**Which pressure gives Ba2SrO3 (P-3m1) the wanted band gap**

This search finds the pressure that gives Ba2SrO3 (P-3m1) a band gap of 3.761 eV, within 0.005 eV. Each run is a G0W0@PBE calculation in VASP 6.6.1. All calculations use structures previously relaxed with PBE. Calculations are available only at 0, 1, 2 and 3 GPa.

The search starts at 0 GPa, which gives 3.795 eV.

Starting from an end of the range gave a value that was too high. All remaining settings lie on one side, and 2 GPa is next. The result is 3.725 eV.

A straight line through the last two runs reaches the target at about 1.0 GPa. The nearest available setting, 1 GPa, gives 3.760 eV.

The result lies close enough to 3.761 eV, within the tolerance, and the search is complete.